Target: maximum zone-centre phonon frequency without LO shift of 857.07 cm⁻¹, within 7.00 cm⁻¹, among 11 crystals that contain tin. Method rigid-ion Morse, program LAMMPS 22 Jul 2025, one candidate per run.

For every candidate the mean atomic mass is known beforehand. It is given below.

\begin{tabular}{lr}
\hline
candidate & mean atomic mass (u) \\
\hline
BaSr2MgSn2O8 (P-3m1) & 50.2 \\
Ba2SrSn3O9 (P-3m1) & 57.5 \\
Ba4ZrSn3O12 (Im-3m) & 59.4 \\
Ba7CaSn8O24 (Pm-3m) & 58.4 \\
GeSn3O8 (Cmmm) & 46.4 \\
BaSc2SnO6 (R32) & 44.2 \\
SiSn3O8 (Immm) & 42.7 \\
Sr2MgSn2O7 (P-42\_1m) & 45.7 \\
Mg2ZrSnO6 (I4/m) & 35.5 \\
LiAlSn2O6 (Pmm2) & 36.7 \\
SiGe2SnO8 (Imm2) & 35.0 \\
\hline
\end{tabular}

Previous results show that, for crystals that contain tin, the mean atomic masses and maximum zone-centre phonon frequencies without LO shift mostly move in opposite directions: a higher mean atomic mass goes with a lower maximum zone-centre phonon frequency without LO shift. The choice was made accordingly.

1. GeSn3O8 is calculated first: 890.24 cm⁻¹.
2. To bring the value down, BaSr2MgSn2O8 is calculated (mean atomic mass 50.2 u, higher): 860.60 cm⁻¹.

This result meets the target of 857.07 cm⁻¹, so the crystal sought has been found, after two runs.